**Adjusting biaxial strain in the (0001) plane to reach a target mean nearest-neighbour distance in TaNbC2 (R-3m)**

At which biaxial strain in the (0001) plane does the mean nearest-neighbour distance of TaNbC2 (R-3m) come to 2.260 Å, to within 0.002 Å? This question is addressed through PBE calculations carried out in VASP. Only the settings 0, +1.2, +2.4 and +3.6 % are open to calculation in the present work.

The initial run was made at 0 % and produced 2.236 Å. Because stretching a crystal usually moves its atoms apart, a value that is too low indicates which side of the range to pursue. The run at +2.4 % was chosen on that basis and yields 2.259 Å. The tolerance is met, and the search is accordingly closed.